We search 11 crystals that contain hafnium for a bulk modulus of 160 GPa, within 6 GPa, calculating one candidate at a time with r2SCAN in the unnamed plane-wave code.

We begin from the formation energies obtained in earlier calculations, shown for each candidate in the table that follows.

```json
[
  {"candidate": "ZrHfSiB (P4/mmm)", "formation energy (eV/atom)": -0.43},
  {"candidate": "Sr2HfNbO6 (P4/mmm)", "formation energy (eV/atom)": -3.32},
  {"candidate": "HfTa3Al2C2 (P3m1)", "formation energy (eV/atom)": -0.67},
  {"candidate": "HfSi2 (Cmcm)", "formation energy (eV/atom)": -0.56},
  {"candidate": "ZrHfO4 (I-4m2)", "formation energy (eV/atom)": -3.73},
  {"candidate": "HfTi2CN2 (P-3m1)", "formation energy (eV/atom)": -1.65},
  {"candidate": "HfNbC2 (I4_1/amd)", "formation energy (eV/atom)": -0.93},
  {"candidate": "ZrHfPb4 (P-1)", "formation energy (eV/atom)": -0.04},
  {"candidate": "Hf6Ta (I4/mmm)", "formation energy (eV/atom)": 0.14},
  {"candidate": "Hf3TaSiGe (Aem2)", "formation energy (eV/atom)": -0.69},
  {"candidate": "CaMgHf2P4 (P4/mmm)", "formation energy (eV/atom)": -1.11}
]
```

For crystals that contain hafnium, earlier results indicate that the formation energy and the bulk modulus mostly move in opposite directions, with a higher formation energy going with a lower bulk modulus. We let this guide the search.

1. The first candidate is ZrHfPb4, whose bulk modulus comes out at 79 GPa.
2. As this falls short, the next choice is HfTi2CN2, whose formation energy of -1.65 eV/atom is lower, and its result is 254 GPa.
3. Taking the last two results as points on a straight line places the target at a formation energy near -0.79 eV/atom. With -0.69 eV/atom, Hf3TaSiGe is the nearest remaining candidate. It gives 162 GPa.

This is the crystal we were looking for, so the search ends here after three runs.